For NbN (NiAs type), I searched for the pressure that gives a mean nearest-neighbour distance of 2.1945 Å within 0.0020 Å, using vdW-DF-cx in SIESTA. Only 0, 5, 10, 15 and 20 GPa can be run, and nothing in between.

I began at 0 GPa and got 2.2049 Å. Current result: too high. Pressure usually brings the atoms closer together, so the correction points one way, and 10 GPa is the next run. It gives 2.1845 Å. A straight-line estimate through the last two runs gives about 5.1 GPa. Running the nearest setting, 5 GPa, yields 2.1939 Å. This meets the target within the tolerance. Total: three runs.